## GaIn5Sb3As3 (Pm): setting the volume per atom through the choice of share of As replaced by P

I searched for the share of As replaced by P that gives GaIn5Sb3As3 (Pm) a volume per atom of 28.80 Å³, accepting a deviation of 0.08 Å³. All runs used PBEsol with VASP. The available settings are limited to 0, 33.3, 66.7 and 100 %, so the answer has to be taken from among these.

At 0 %, the calculation gives 30.40 Å³. An extreme setting was used first, and the value it produced is too high. The remaining options are all on one side, so the next run is at 66.7 %, with the result 29.32 Å³. Drawing a straight line through the two most recent points puts the target near 99 %, so the next run is at 100 %, the closest setting available, and it yields 28.82 Å³. This agrees with 28.80 Å³ within the tolerance, so no further runs are needed.

The full set of runs, in the order in which they were carried out, is given below.

| share replaced (%) | volume per atom (Å³) |
|---|---|
| 0 | 30.40 |
| 66.7 | 29.32 |
| 100 | 28.82 |